# Search over share of Sn replaced by Sb for a target lattice parameter a of InAuSn (Amm2)

Calculations with MACE-MPA-0 in MACE are used to find the share of Sn replaced by Sb at which the lattice parameter a of InAuSn (Amm2) comes to 4.7729 Å, within 0.0020 Å. For this question, results can be obtained at 0, 25, 50 and 75 % only.

A first run was made at 25 %, giving 4.7683 Å.

A second run at 50 % was needed, because the value was too low and one run alone gives no direction. It yielded 4.7741 Å. As the target is reached within the tolerance, the search is stopped. Two runs were made in all.